### Searching crystals of space group R3m for a target Debye temperature

Among 11 crystals of space group R3m, we look for a Debye temperature of 498.8 K within 10.0 K. Candidates are run one after another with PET-OMat-S+D3(BJ) in UPET.

Earlier calculations give the mean nearest-neighbour distance of each candidate, listed below.

```
candidate    mean nearest-neighbour distance (Å)
Cd3HgTe3S                                 2.6655
MgCdSe2                                   2.5924
Ga3In2P5                                  2.3917
In7Sb3As4                                 2.6942
Y2Sc2InN5                                 2.3199
Al3In2SbAs4                               2.5320
Ga4InSbAs4                                2.4965
Al2Ga2BP5                                 2.2344
Ga4In3As7                                 2.4994
LiAgCl2                                   2.3772
MgZn4Se4S                                 2.4257
```

Among crystals of space group R3m, a larger mean nearest-neighbour distance has mostly gone with a lower Debye temperature in earlier results, and the search uses this as a guide.

First up is Ga3In2P5: 347.1 K. The value lies below the target. Next is Al2Ga2BP5, whose mean nearest-neighbour distance of 2.2344 Å is smaller, and it gives 503.3 K. Here the search ends, since this is the crystal that was looked for.